Which of 8 crystals that contain sulfur has a minimum direct gap of 1.503 eV, within 0.020 eV? The minimum direct gap is calculated with r2SCAN+rVV10 in VASP, one candidate at a time. For each candidate, the formation energy is already known from earlier calculations and is given below.

```
candidate         formation energy (eV/atom)
Ge4TeSeS2 (Pm)                         -0.19
SrMgS2 (P4/mmm)                        -1.92
PtSn2Se3S3 (Cm)                        -0.50
GeSnSeS (P2_1/m)                       -0.38
SnPbSeS (Amm2)                         -0.56
CdS (Cmcm)                             -0.63
W2SeS3 (P3m1)                          -0.87
W2TeS3 (P3m1)                          -0.69
```

Since earlier results for crystals that contain sulfur show that those with a higher formation energy mostly have a smaller minimum direct gap, the formation energy of each candidate offered a guide to where its minimum direct gap would lie.

Starting with PtSn2Se3S3, the calculation gives 1.432 eV.

With the value too low, a candidate with a lower formation energy follows. SnPbSeS, whose formation energy is -0.56 eV/atom, gives 1.007 eV.

With SnPbSeS, the result moved in the wrong direction, so the formation energy does not fully determine the outcome. The search continues from here. With the value too low, a candidate with a lower formation energy follows. W2TeS3, whose formation energy is -0.69 eV/atom, gives 1.047 eV.

This is below the target, and W2SeS3 is chosen next for its lower formation energy of -0.87 eV/atom. It yields 1.490 eV.

This crystal is the one that was looked for, and the search ends after four runs.